Search for the pressure that brings the lattice parameter c of SiGeP2 (P3m1) to 8.17 Å, within 0.02 Å, using LDA calculations in VASP. Calculations are limited to the settings 0, 0.5, 1 and 2 GPa.

The first calculation, at 0 GPa, comes out at 8.30 Å. The result is too high, and pressure usually shortens the lattice parameters. Moved to 0.5 GPa accordingly, which gives 8.17 Å. That meets the target of 8.17 Å within tolerance. No further runs needed.